Find, with PET-MAD-S 1.6 in UPET 0.3.1, the biaxial strain in the (100) plane that gives Cu3Ag3Sn2 (Pmm2) a mean nearest-neighbour distance of 2.737 Å within 0.001 Å. Runs are possible only at -1.5, -1, -0.5 and 0 %.

At 0 %: 2.748 Å. The value is too high. Since stretching a crystal usually moves its atoms apart, the next setting is −0.5 %, which gives 2.746 Å. Right direction, not far enough, so −1.5 % is next: 2.737 Å. The result is close enough to 2.737 Å, so the search is complete after three runs.